At which biaxial strain in the (110) plane does the density of CoSi2 (fluorite) come to 4.967 g/cm³, within 0.007 g/cm³? This was determined from r2SCAN+rVV10 calculations in the unnamed code. Apart from 0, +1, +2 and +3 %, no settings are accessible to the runs.

At +1 %, a value of 5.059 g/cm³ is obtained. The value so far is too high. Since stretching a crystal usually lowers its density, the next run uses +2 %, which gives 5.012 g/cm³.

A straight line through the last two runs reaches the target at about +3.0 %. The nearest available setting is +3 %, which gives 4.972 g/cm³. With this, the tolerance is satisfied and the search was stopped.

The table below lists every run mentioned above, in the sequence in which the runs were made.

```
strain (%),density (g/cm³)
1,5.059
2,5.012
3,4.972
```